Candidates from crystals of space group Cc for a given band gap

Using VASP with HSE06, candidates among 10 crystals of space group Cc are calculated one by one until one has a band gap of 2.106 eV, within 0.080 eV. Earlier calculations give the formation energy of each candidate:

| candidate | formation energy (eV/atom) |
|---|---|
| InCdAgSe3 | -0.6110 |
| In2S3 | -0.6498 |
| Ga2TeSeS | -0.6530 |
| MgZn3Se4 | -0.9964 |
| CdAg2SnTe3S | -0.3355 |
| Mg2CdSe3 | -1.1954 |
| Ga2Te3 | -0.4203 |
| Ga2S3 | -0.7723 |
| Ga2Se3 | -0.7034 |
| Al2TeSeS | -0.9399 |

Choice of candidate uses a trend from earlier results: among crystals of space group Cc, those with a higher formation energy mostly have a smaller band gap. For Ga2S3, taken first, the band gap is 3.013 eV. Since the value is too high, a crystal with a higher formation energy is chosen next. This is InCdAgSe3, with -0.6110 eV/atom, and it gives 0.909 eV. The last two results, joined by a straight line, point to a formation energy of about -0.7028 eV/atom. Taking Ga2Se3, at -0.7034 eV/atom, gives 2.144 eV. It meets the target of 2.106 eV. This is the crystal sought.